# Search for the share of S replaced by Se that gives CdZnS2 (P-4m2) the wanted band gap

For CdZnS2 (P-4m2), the share of S replaced by Se was sought at which the calculated band gap equals 1.30 eV within 0.03 eV. All runs used revPBE in GPAW. Prior to computing the properties, each structure was relaxed with PBEsol. At 0, 25, 50, 75 and 100 %, and at no other setting, runs could be performed.

At 0 %, the initial value is 1.64 eV. The first run was made at one end of the available range, and its result was too high. Only settings on one side of it therefore remain, and the next run uses 25 %, which gives 1.41 eV. Still short of the target, the search continues further on at 50 %, where the result is 1.30 eV. This lies within the tolerance, so the search ends here.